Which share of Ti replaced by Ta brings the volume per atom of TiB2 (P6/mmm) to 8.596 Å³, within 0.030 Å³, can be answered with PBEsol calculations in VASP 6.6.1, and that is what was done here. Only 0, 33.3, 66.7 and 100 % are available as settings for the runs.

The first run, at 100 %, gives 9.050 Å³. The first run used the setting at the very end of the range, and its result was too high, so the search continued with the settings on the only side left, beginning with 66.7 %. It gave 8.832 Å³. From a straight line through the last two runs, the target should be met at around 31 %. The closest setting is 33.3 %, and it gives 8.610 Å³. The result is within the tolerance, which ends the search after three runs.